A target mean nearest-neighbour distance among crystals of space group P3m1

A mean nearest-neighbour distance of 2.1599 Å, within 0.0400 Å, is the target for a search among 11 crystals of space group P3m1. Each candidate is calculated in turn with PBEsol in the unnamed code.

For every candidate, the mean atomic mass is available in advance, as listed here.

```
candidate   mean atomic mass (u)
YTlAgAuO4                  82.77
Zn2TeSe                    84.33
GaInN2                     53.14
YSc4BN6                    30.30
Mn5Co9                     57.51
Sr3SiS                     64.60
Ag2AuSb                   133.62
InAlN2                     42.45
TiRuMo2N4                  49.61
HfSi3Ge2C2                 54.00
TaWSiC                    101.22
```

Among crystals of space group P3m1, a higher mean atomic mass has mostly gone with a larger mean nearest-neighbour distance in earlier results. The choice of candidate is guided by this. For HfSi3Ge2C2, the first candidate, a mean nearest-neighbour distance of 2.1040 Å is obtained. A higher mean atomic mass is sought because the last value is too low. The candidate Sr3SiS (64.60 u) is taken and gives 3.0152 Å. As the last value lies above the target, Mn5Co9, with a lower mean atomic mass of 57.51 u, follows. It yields 2.3974 Å. From the results so far and the rule guiding the search, a mean atomic mass between 54.00 u and 57.51 u is indicated for the wanted crystal. No untried candidate falls in this range, and the search is ended after three runs. The closest result was obtained for HfSi3Ge2C2, with 2.1040 Å.